Tuning the band gap of ZrTiO4 (Pmma) by varying the biaxial strain in the (001) plane

At which biaxial strain in the (001) plane does the band gap of ZrTiO4 (Pmma) reach 2.053 eV, within 0.020 eV? Answered by PBE calculations in the unnamed plane-wave code. The settings are limited to -4.5, -3, -1.5 and 0 %.

First run at −1.5 %: 2.173 eV. The result is too high. To find the direction, a run at 0 % follows: 2.056 eV. The target of 2.053 eV is met within tolerance, so the search stops here.